### Candidate selection for a required effective hole mass among crystals of three elements

Which of 12 crystals of three elements has an effective hole mass of 1.794 mₑ, within 0.060 mₑ? Candidates are calculated one by one, using rVV10 in the unnamed plane-wave code. The table below lists the minimum direct gap of every candidate, as obtained in earlier calculations.

```
candidate         minimum direct gap (eV)
Sc4GeTe7 (P-3m1)                    1.036
W2MoS6 (P3m1)                       1.408
WMoO6 (P2_1/m)                      2.224
HfPtS4 (C2/m)                       0.767
WMo3O12 (Pm)                        2.327
PbSeO3 (P2_1/m)                     2.732
WMo3S8 (Imm2)                       1.436
W4Te5S3 (Cm)                        1.002
Nb2Sn3S10 (C2/m)                    0.511
InBiSe3 (R3m)                       0.744
ZrSn3S8 (P-3m1)                     1.352
Ga3InS4 (P3m1)                      0.788
```

In crystals of three elements, earlier calculations show the effective hole mass tending to be larger when the minimum direct gap is larger. Candidates are chosen with this in mind. The first candidate is ZrSn3S8, with an effective hole mass of 0.691 mₑ. Next comes PbSeO3, chosen for its larger minimum direct gap of 2.732 eV because the last result was too low, and it yields 2.101 mₑ. From the last two results, a linear estimate puts the target at a minimum direct gap of roughly 2.432 eV. Among those left, WMo3O12 is nearest with 2.327 eV. It yielded 1.770 mₑ. This crystal fits the target, and the search stops here.